## Searching among crystals that contain titanium for a set value of Debye temperature

This search covers 11 crystals that contain titanium. The target is a Debye temperature of 669.25 K, within 10.00 K. PET-OMAD-S calculations in UPET are run for one candidate at a time.

For every candidate, the mean atomic mass is known in advance. It is listed below.

| candidate | structure | mean atomic mass (u) |
|---|---|---|
| TiNbRu2 | Heusler | 85.73 |
| Ti2WCN2 | P3m1 | 53.27 |
| Ti2Mo2CN3 | R3m | 42.71 |
| Zr3Ti2VC6 | C2/m | 41.03 |
| ZrHfTi2Si4Ge4 | C2 | 64.03 |
| TiTa2W3 | P2/m | 160.21 |
| TiNbAl2W2C2 | P3m1 | 73.30 |
| TiSi | Cmcm | 37.98 |
| Zr2HfTi3N6 | C2/m | 49.05 |
| TiTaVC2 | R3m | 60.76 |
| TiAgIr2 | P4/mmm | 135.04 |

Within crystals that contain titanium, the mean atomic masses and Debye temperatures from earlier results mostly move in opposite directions. A higher mean atomic mass thus points to a lower Debye temperature. This guides which candidate is tried next. Candidate one is Zr3Ti2VC6. Its calculated Debye temperature is 762.61 K. The value is above the target. The next candidate needs a higher mean atomic mass. ZrHfTi2Si4Ge4 has 64.03 u and gives 468.86 K. From a linear estimate through the last two points, the target lies at a mean atomic mass of about 48.34 u. Zr2HfTi3N6, at 49.05 u, comes closest and returns 664.84 K. This matches the target of 669.25 K within the tolerance. It is the crystal that was sought.